### Which of the crystals that contain antimony has the wanted Young's modulus

Which of 12 crystals that contain antimony has a Young's modulus of 76.17 GPa, within 3.00 GPa? We calculate the Young's modulus one candidate at a time with LDA in GPAW.

We start from the formation energy of the candidates, which earlier calculations provide and the following table shows.

```
candidate      structure  formation energy (eV/atom)
ScSb           rock salt                      -1.032
Al3Sb2As           I-4m2                      -0.235
BaCa2Sb2           P-3m1                      -1.091
InSb         zinc blende                      -0.094
Ga3InSb4           P-4m2                      -0.116
In4SbP3            P-43m                      -0.157
GaIn3Sb4           P-43m                      -0.098
YSc3Pt4Sb4         P-43m                      -1.219
Al3SbP2             P3m1                      -0.388
Cu3SbTe4           P-43m                       0.051
InBSb2             P-4m2                       0.382
LuPdSb      half-Heusler                      -1.106
```

Earlier results on crystals that contain antimony guide the search. In that group, crystals whose formation energy is higher mostly have a lower Young's modulus.

The first candidate is InSb, and its Young's modulus comes out as 57.45 GPa.

Too low, so we turn to a lower formation energy and pick Al3SbP2 (-0.388 eV/atom). The result is 101.58 GPa.

A straight line through the last two results places the target at a formation energy of about -0.219 eV/atom. Among the remaining candidates, Al3Sb2As comes nearest, with -0.235 eV/atom, and gives 83.33 GPa.

A linear estimate from the last two results suggests a formation energy of roughly -0.175 eV/atom. The closest remaining candidate is In4SbP3 (-0.157 eV/atom), which yields 77.07 GPa.

With this the target 76.17 GPa is reached, and this crystal is our answer. The search uses four runs.